Candidates from crystals of three elements with a required effective electron mass

Which of 9 crystals of three elements has an effective electron mass of 0.47 mₑ, within 0.01 mₑ? To find out, we calculate the effective electron mass of one candidate after another with PBE+D3(BJ) in ABINIT 10.8.3.

Earlier calculations provide the band gap for every candidate, as summarised below.

| candidate | structure | band gap (eV) |
|---|---|---|
| Mg4I3Br5 | Cm | 3.658 |
| In2SeS | P-3m1 | 0.560 |
| MgAl2S4 | R-3m | 2.035 |
| BeBrCl | Pbam | 5.663 |
| Mg4I7Br | P3m1 | 3.494 |
| Cs2BrCl | Heusler | 4.793 |
| MgB2I8 | P-3m1 | 0.813 |
| SiSnS4 | P2/m | 0.548 |
| HgIF | P-4m2 | 0.556 |

For crystals of three elements, previous results indicate that the effective electron mass is mostly larger where the band gap is larger. This trend is used to choose candidates.

For MgB2I8, the first crystal calculated, the result is 0.40 mₑ.

Since the value is too low, the next candidate is MgAl2S4, with a larger band gap of 2.035 eV. Its result is 0.47 mₑ.

This crystal therefore meets the requirement, which completes the search.